How the pressure can be chosen to give YScAl2O6 (R32) a set density

Our aim is to find the pressure at which YScAl2O6 (R32) has a density of 4.890 g/cm³, within 0.007 g/cm³. To this end we carry out a series of PBEsol calculations in Quantum ESPRESSO. In answering this, we are restricted to the settings at which a run can be made, namely 0, 1.5, 3, 4.5 and 6 GPa.

The search opens with a run at 6 GPa, which gives 4.995 g/cm³. To correct a value that is too high, we use the fact that pressure raises the density. It points to 3 GPa as the next setting, for which we find 4.928 g/cm³.

Fitting a straight line to the last two points, we expect the target at about 1.3 GPa, so the next run is at 1.5 GPa, the nearest available setting. It yields 4.894 g/cm³. This meets the target of 4.890 g/cm³ within the tolerance, which brings the search to an end.